Goal of this workflow: a mean nearest-neighbour distance of 1.884 Å (within 0.001 Å) for WMoO6 (P4/mmm), reached by adjusting the pressure. Each run is a PBE calculation in GPAW 26.7.0. Only the following settings are available for runs: 0, 2.5, 5, 7.5 and 10 GPa.

The first run, at 0 GPa, gives 1.909 Å. The result so far is too high. Since pressure usually brings the atoms closer together, the next run moves to 2.5 GPa, which gives 1.902 Å. From the last two runs, a linear estimate lands at about 8.9 GPa. The closest setting we have is 10 GPa. There the value is 1.882 Å. With the target bracketed by 2.5 GPa and 10 GPa, we pick 7.5 GPa from the range between them and obtain 1.888 Å. Between 7.5 GPa and 10 GPa, two adjacent settings, the result crosses 1.884 Å, but neither lands within the tolerance. The nearest result is 1.882 Å, from 10 GPa. Interpolating linearly between them gives an estimate of about 9.2 GPa.